### A search among bromine-doped crystals that contain selenium for a chosen maximum gap near the Fermi level

We looked for a crystal with a maximum gap near the Fermi level of 0.344 eV, within 0.030 eV, among 9 bromine-doped crystals that contain selenium. Each candidate was calculated in turn with PBEsol in VASP 6.6.1. Previous calculations supplied the distance to the site's neighbours of all candidates, which are set out in the following table.

| candidate | crystal structure | defect | mean distance to neighbours (Å) |
|---|---|---|---|
| ZnCdSe2 | P6_3mc | Br-doped, −1.5% biaxial strain in the (0001) plane, cell of 32 atoms | 2.7271 |
| NaPt2Se3 | P6_3mc | Br-doped, cell of 24 atoms | 2.6514 |
| W2MoSe3S3 | – | Br-doped, sheet, cell of 27 atoms | 2.6616 |
| ZnSe2 | Pa-3 | Br-doped, cell of 24 atoms | 2.7190 |
| Zn3Cd3SeS5 | P3m1 | Br-doped, cell of 36 atoms | 2.8040 |
| Bi2Sb2Te3Se3 | – | Br-doped, sheet, cell of 20 atoms | 3.2104 |
| Sn4Se5S3 | Cm | Br-doped, cell of 24 atoms | 2.8890 |
| ZnCd2SeS2 | Imm2 | Br-doped, cell of 30 atoms | 2.7820 |
| Na2Ag2TeSe | P4mm | Br-doped, cell of 24 atoms | 3.3058 |

In choosing among the candidates, use was made of earlier results for bromine-doped crystals that contain selenium: those with a larger distance to the site's neighbours had mostly shown a smaller maximum gap near the Fermi level.

The search began with Br-doped NaPt2Se3, which gave 0.396 eV. Too high a value led to Br-doped W2MoSe3S3, whose distance to the site's neighbours of 2.6616 Å was larger. The calculation gave 1.315 eV. With Br-doped W2MoSe3S3, the search moved away from the target, contrary to the rule of thumb. The distance to the site's neighbours clearly did not account for everything, and the search continued. Since the result was too high, the search moved to Br-doped Na2Ag2TeSe, a crystal with a larger distance to the site's neighbours of 3.3058 Å. Its value was 0.309 eV. A straight line through the last two results put the target at a distance to the site's neighbours of about 3.2834 Å. Of the candidates left, Br-doped Bi2Sb2Te3Se3 came nearest, at 3.2104 Å, and it gave 0.365 eV. This crystal matched the target, and the search was complete after four runs.